Target lattice parameter a for AlBAsN (P-6m2): search over share of As replaced by P

For AlBAsN (P-6m2), we look for the share of As replaced by P at which the lattice parameter a equals 3.2050 Å to within 0.0050 Å. Each run uses PBE+D3(BJ) in Quantum ESPRESSO 7.5. Only the settings 0, 25, 50, 75 and 100 % can be computed, and the search is restricted to them.

The search begins at 25 %, which gives 3.2304 Å. Too high, but a single run does not tell us the direction. At 0 % the result is 3.2563 Å.

A straight line through the last two runs reaches the target at about 50 %. The nearest available setting is 50 %, which gives 3.2052 Å. That meets the target of 3.2050 Å within the tolerance. The search ends after three runs.

Every run described above appears in the following table, in order of execution.

```
share replaced (%)   a (Å)
25                  3.2304
0                   3.2563
50                  3.2052
```